Worked exercise: from a list of 14 crystals that contain gallium, identify one with a formation energy of -0.63 eV/atom, give or take 0.06 eV/atom. The calculations use PBEsol in Quantum ESPRESSO and are done one by one.

We begin with the volume per atom of each candidate, known from previous calculations and set out below.

```json
[
  {"candidate": "Ga7Sb2As2P3", "structure": "R3m", "volume per atom (Å³)": 23.2},
  {"candidate": "GaN", "structure": "NiAs type", "volume per atom (Å³)": 9.6},
  {"candidate": "Ga3Pt", "structure": "Pm-3n", "volume per atom (Å³)": 15.5},
  {"candidate": "Ga2InSbAs2", "structure": "I-4m2", "volume per atom (Å³)": 26.4},
  {"candidate": "LiGa2Ru", "structure": "Heusler", "volume per atom (Å³)": 13.4},
  {"candidate": "GaBN2", "structure": "R3m", "volume per atom (Å³)": 8.6},
  {"candidate": "YGa3Cu4O8", "structure": "C2/m", "volume per atom (Å³)": 12.0},
  {"candidate": "AlGaIn2P4", "structure": "Cm", "volume per atom (Å³)": 22.7},
  {"candidate": "Cr3GaO", "structure": "Pm-3m", "volume per atom (Å³)": 10.8},
  {"candidate": "ScAl3Ga2N6", "structure": "P3m1", "volume per atom (Å³)": 11.4},
  {"candidate": "Ga2In2SbAsP2", "structure": "P3m1", "volume per atom (Å³)": 25.4},
  {"candidate": "ScGaO3", "structure": "Pnma", "volume per atom (Å³)": 10.0},
  {"candidate": "Al2Ga4P3N3", "structure": "P3m1", "volume per atom (Å³)": 15.1},
  {"candidate": "AlGa2As2N", "structure": "Imm2", "volume per atom (Å³)": 18.0}
]
```

Among crystals that contain gallium, a larger volume per atom has mostly gone with a higher formation energy in earlier results, and this guides which candidate to try. The first candidate is LiGa2Ru, whose formation energy comes out at -0.35 eV/atom. That is too high, so we turn to a crystal with a smaller volume per atom: Cr3GaO, whose volume per atom is 10.8 Å³. It gives -0.45 eV/atom. Too high, so a smaller volume per atom is wanted. We take GaN (9.6 Å³), which yields -0.04 eV/atom. Against expectation, GaN moves us away from the target, so the volume per atom alone cannot guide the choice. We go on. To bring the value down, we move to GaBN2, whose volume per atom of 8.6 Å³ is smaller. Its result is -0.60 eV/atom. This crystal is therefore the one we wanted, found after four runs.